The task is to find the biaxial strain in the (001) plane at which NbCo3 (Cu3Au type) has a density of 9.91 g/cm³, within 0.02 g/cm³. The runs use PBEsol in Quantum ESPRESSO. The set of possible settings is fixed. It consists of -3, -2, -1 and 0 %.

The first run is at 0 %. It gives 9.71 g/cm³. Because stretching a crystal usually lowers its density and the current value is too low, the next setting to try is −2 %. This yields 9.92 g/cm³. The result is close enough to the target 9.91 g/cm³. No further run is needed.